We search 15 crystals of space group P-43m for one with a Young's modulus of 77.5 GPa, within 5.0 GPa. Each candidate is calculated separately with PET-OMAD-S in UPET 0.3.1.

Earlier calculations give the volume per atom of each candidate. They are listed below.

```
candidate  volume per atom (Å³)
Al3Ga5Au4                  18.4
Zn3CdS4                    20.5
Cs4TiSe4                   39.2
NbCu3S4                    19.9
AlIn3P4                    24.0
Zn3BeS4                    17.8
Cd4TeSe3                   29.6
Ga4SbP3                    22.0
Zn3HgTe4                   29.6
AlGa3Bi4                   31.8
Ga3InSb4                   30.0
Zn4TeSe3                   23.7
Li4Zn4PN3                  10.9
Si4GeC3                    12.6
Zn3HgSe4                   23.8
```

Earlier results for crystals of space group P-43m show that a larger volume per atom mostly goes with a lower Young's modulus. This guides the choice. The search begins with Cs4TiSe4. The result is 16.1 GPa. Since the result is too low, the next candidate has a smaller volume per atom: AlGa3Bi4, at 31.8 Å³, giving 45.5 GPa. Fitting a straight line to the last two results points to about 23.7 Å³ in volume per atom. Among those left, Zn4TeSe3 is nearest with 23.7 Å³. Its result is 69.9 GPa. From the last two results, a straight line gives about 21.2 Å³ for the volume per atom. We take Zn3CdS4 (20.5 Å³) and get 75.6 GPa. This crystal is the one we were looking for.